### Point defects in crystals that contain aluminium: looking for a chosen maximum gap near the Fermi level

Among 9 point defects in crystals that contain aluminium, we want one whose maximum gap near the Fermi level comes to 1.65 eV, within 0.10 eV. Calculations run one candidate at a time with r2SCAN in the unnamed code.

We already have the distance to the site's neighbours for all candidates from earlier calculations. Here they are:

```
candidate,crystal structure,defect,mean distance to neighbours (Å)
AlP,zinc blende,"B-doped, cell of 54 atoms",2.091
AlGaInSb3,Cm,"Ge-doped, cell of 36 atoms",2.546
AlSb,zinc blende,"Ge-doped, cell of 54 atoms",2.731
AlCuS2,I-42d,"Pb-doped, cell of 32 atoms",2.650
LaAlO3,R-3c,"Er-doped, cell of 40 atoms",2.638
Al2O3,Pbcn,"Cd-doped, cell of 40 atoms",2.171
Sc2AlGaN4,I-4,"Ge-doped, cell of 32 atoms",1.883
AlAs,zinc blende,"Sn-doped, cell of 54 atoms",2.617
AlN,wurtzite,"Ge-doped, cell of 48 atoms",2.269
```

Among point defects in crystals that contain aluminium, a larger distance to the site's neighbours has mostly gone with a smaller maximum gap near the Fermi level in earlier results. We use that to guide the choice.

Our first calculation is for Er-doped LaAlO3 and gives 2.48 eV. Being too high, this points towards a larger distance to the site's neighbours. The candidate Ge-doped AlSb, with a distance to the site's neighbours of 2.731 Å, gives 0.51 eV. Drawing a straight line through the last two points, the target should sit at a distance to the site's neighbours near 2.677 Å. The closest remaining candidate is Pb-doped AlCuS2 at 2.650 Å, which gives 1.72 eV. With that, the crystal we were after is found, after three runs.